Calculations with GFN1-xTB in tblite 0.8.0 are used to determine the biaxial strain in the (10-10) plane at which Ga2InAs3 (P3m1) attains a density of 5.35 g/cm³, to within 0.01 g/cm³. Runs are possible at no settings other than -0.8, 0, +0.8 and +1.6 %, so the question can be answered only to within the spacing of this set.

At -0.8 %, the starting point, the result is 5.45 g/cm³.

It is known that stretching a crystal usually lowers its density. With the current value too high, this fixes the side on which the search must continue, and the run with +0.8 % returned 5.35 g/cm³.

This meets the target 5.35 g/cm³ within the tolerance, which concludes the search after two runs.